## Finding the biaxial strain in the (0001) plane at which NbMoS4 (P-6m2) reached a chosen volume per atom

For NbMoS4 (P-6m2), we looked for the biaxial strain in the (0001) plane at which the volume per atom was 17.76 Å³, give or take 0.09 Å³. We ran GFN1-xTB in tblite 0.8.0 at one setting after another. We restricted ourselves to 0, +1.5, +3 and +4.5 %, because no calculations could be carried out at any other setting.

The first run, at +3 %, gave 17.93 Å³. At this point the value was too high. We knew that stretching a crystal usually gives it more volume, so we chose +1.5 % as the next setting, on the side that this pointed to. It gave 17.49 Å³. Neither +1.5 % nor +3 % gave a result within the tolerance, although the target of 17.76 Å³ fell between them, and no setting lay between these two. The best we could do was +3 %, at 17.93 Å³. Drawing a straight line between the two results, we estimated that the target would be reached at about +2.4 %.